It is to be determined at which pressure the mean nearest-neighbour distance of ScTiN2 (P4/mmm) is 2.126 Å, with a tolerance of 0.002 Å. LDA calculations in CP2K 2026.2 are used for this. Runs are possible at 0, 5, 10 and 15 GPa and at no other settings.

A first run was made at 0 GPa, giving 2.139 Å.

The result so far is too high. Given that pressure usually brings the atoms closer together, the appropriate next setting is 10 GPa, and the value obtained with it is 2.116 Å.

The linear estimate based on the last two runs is about 5.7 GPa. Since 5 GPa is the nearest available setting, it was chosen, giving 2.127 Å.

This agrees with the target of 2.126 Å within the tolerance. The search is therefore completed, after three runs.